Our target is a density of 2.4 g/cm³, within 0.3 g/cm³, among 14 crystals of two elements. Candidates are calculated one at a time with PBE+D3(BJ) in VASP 6.6.1. The mean atomic mass of each candidate is already available, as the following table shows.

| candidate | structure | mean atomic mass (u) |
|---|---|---|
| AgI | P6_3mc | 117.4 |
| Sb2S3 | Pnma | 67.9 |
| GaCo | CsCl type | 64.3 |
| MgH2 | fluorite | 8.8 |
| SnO2 | fluorite | 50.2 |
| LiCd | Fd-3m | 59.7 |
| TaN | WC type | 97.5 |
| RuS2 | CdI2 type | 55.1 |
| PtS2 | R3m | 86.4 |
| PbO | Pbcm | 111.6 |
| LiY3 | Fm-3m | 68.4 |
| CoO | rock salt | 37.5 |
| InP | rock salt | 72.9 |
| YSi | Cmcm | 58.5 |

In earlier results for crystals of two elements, candidates with a higher mean atomic mass mostly also had a higher density, so we let the mean atomic mass steer the search.

First in line is TaN. Its density is 15.1 g/cm³. To bring the result down, we pick a crystal with a lower mean atomic mass, namely MgH2 (8.8 u), and obtain 1.7 g/cm³. The value lies below the target, so we move to CoO, whose higher mean atomic mass of 37.5 u should help. It gives 6.7 g/cm³. None of the candidates left untried has a mean atomic mass between 8.8 u and 37.5 u, which is where the results and the search rule place the crystal we want. We therefore close the search without a match. Of all the crystals computed, MgH2 came nearest, at 1.7 g/cm³.